For Ti2AlN (P6_3/mmc), we look for the biaxial strain in the (0001) plane at which the volume per atom comes to 12.501 Å³, within 0.030 Å³. Each run is a calculation with PBEsol in ABINIT 10.8.3. Calculations are available only at the following settings: -3, -2, -1 and 0 %.

Our starting point is -1 %, which gives 12.695 Å³. The value so far is too high. Since stretching a crystal usually gives it more volume, the next setting should lie on the side this indicates, so we try -3 %. It gives 12.334 Å³. A linear estimate from the last two runs puts the target at about -2.1 %. The nearest setting we can use is -2 %, and it gives 12.516 Å³. This lies close enough to the target, and we stop here.